## WSeS (Pm): setting the density by means of the strain along [001] under uniaxial stress

To determine the strain along [001] under uniaxial stress at which WSeS (Pm) attains a density of 8.305 g/cm³, within 0.010 g/cm³, a series of rev-vdW-DF2 calculations was carried out in VASP 6.6.1. Calculations are available only at 0, +0.75, +1.5 and +2.25 %, so the search is confined to these settings.

A first run at 0 % produces 8.448 g/cm³. Because stretching a crystal usually lowers its density, a result that is too high points to the side of the range where +0.75 % lies, and the run at that setting gave 8.390 g/cm³. According to a linear estimate from the last two runs, the target lies near +1.85 %. At +1.5 %, the nearest setting available, the calculation yields 8.333 g/cm³. Since the change was in the right direction but too small, a run at +2.25 % follows, which gives 8.275 g/cm³. Between +1.5 % and +2.25 %, two adjacent settings among those available, the result passes through the target of 8.305 g/cm³ without either one falling within the tolerance. Of these, +1.5 % is closer, at 8.333 g/cm³, and linear interpolation suggests the target would be met at about +1.86 %.